Determination of the biaxial strain in the (11-20) plane that sets the mean nearest-neighbour distance of In2AsP (R3m)

This section determines the biaxial strain in the (11-20) plane for which In2AsP (R3m) has a mean nearest-neighbour distance of 2.570 Å, with a tolerance of 0.003 Å. The calculations were done with VASP 6.6.1 at the PBE level. Settings other than -2.4, -1.2, 0, +1.2 and +2.4 % cannot be run.

At +2.4 %, the calculated value is 2.636 Å. The current result is too high. Since stretching a crystal usually moves its atoms apart, the next run uses +1.2 %, on the side this indicates. It gives 2.621 Å. A straight line through the last two runs reaches the target at about −2.9 %. The nearest available setting is −2.4 %, which gives 2.571 Å. The deviation from the target is within the tolerance, which ends the search.